This entry searches 13 crystals that contain strontium for one with an electronic permittivity of 2.3, within 0.1. Candidates are calculated one by one with PBEsol in Quantum ESPRESSO.

Earlier calculations give the minimum direct gap of each candidate:

| candidate | structure | minimum direct gap (eV) |
|---|---|---|
| Sr2ZrHfO6 | Fm-3m | 3.52 |
| SrBrF | P4/nmm | 5.04 |
| NaSrSb | half-Heusler | 1.65 |
| Sr2TaGaO6 | I4/m | 4.17 |
| Sr2TaInO6 | I4/m | 4.26 |
| BaSrO2 | P4/mmm | 2.08 |
| SrHgO2 | R-3m | 2.86 |
| SrHfO3 | cubic perovskite | 4.08 |
| SrH2 | fluorite | 2.60 |
| SrCdF4 | R-3m | 4.47 |
| Sr2PbO4 | Pbam | 1.70 |
| SrCa3F8 | Pm-3m | 7.03 |
| Sr2OsH6 | Fm-3m | 2.43 |

For crystals that contain strontium, earlier results indicate that the electronic permittivity is mostly lower where the minimum direct gap is larger. The search uses this to decide which candidate to try.

Run 1 is Sr2ZrHfO6. Its electronic permittivity comes out as 4.5.

That is too high. So the next candidate has a larger minimum direct gap: SrCa3F8, with 7.03 eV. It gives 2.3.

This is the one that was looked for, with the target of 2.3 met.